Which of 14 crystals of space group I-4m2 that contain phosphorus has an effective hole mass of 0.069 mₑ, within 0.010 mₑ? The effective hole mass is calculated with r2SCAN in GPAW 26.7.0, one candidate at a time.

We start from known values. The minimum direct gap of each candidate has been calculated before, and the table shows the results.

| candidate | minimum direct gap (eV) |
|---|---|
| AlIn2As2P | 1.113 |
| AlGa2AsP2 | 1.831 |
| Sc2AsPO8 | 5.013 |
| AlGa2P2N | 1.055 |
| B3AsP2 | 1.260 |
| AlB2PN2 | 1.582 |
| AlGa2As2P | 1.810 |
| In3As2P | 0.375 |
| AlGa2SbP2 | 0.924 |
| Al2GaAs2P | 1.838 |
| AlIn2SbP2 | 0.832 |
| Al3As2P | 2.196 |
| AlIn2Sb2P | 0.647 |
| AlIn2P3 | 1.771 |

Among crystals of space group I-4m2 that contain phosphorus, a larger minimum direct gap mostly goes with a larger effective hole mass, according to earlier results. This helps us choose the next candidate. Starting with Sc2AsPO8, we find an effective hole mass of 2.992 mₑ. The result is above the target. The next candidate should have a smaller minimum direct gap, so we take AlIn2Sb2P (0.647 eV) and obtain 0.128 mₑ. The linear estimate from the last two results is a minimum direct gap of about 0.557 eV. We take In3As2P, whose minimum direct gap of 0.375 eV is nearest, and obtain 0.071 mₑ. Since this crystal meets the target, the search is finished after three runs.